The question is which share of In replaced by Ga brings the lattice parameter a of InHgPSe (R3m) to 4.2073 Å, within 0.0030 Å. Calculations with HSE06 in the unnamed plane-wave code answer it. The set of possible settings is limited to 0, 7.69, 14.29 and 25 %.

Run one is at 0 %. It gives 4.2377 Å. The first setting lay at the edge of the range. The resulting value was too high. The search could only continue in one direction. It continued with 7.69 %. The value there is 4.2210 Å. The linear estimate from the last two runs is about 14.0 %. The closest setting on offer is 14.29 %. The result is 4.2067 Å. The value falls inside the tolerance. The search took three runs in all.

All runs appear below in the order in which they were made.

| share replaced (%) | a (Å) |
|---|---|
| 0 | 4.2377 |
| 7.69 | 4.2210 |
| 14.29 | 4.2067 |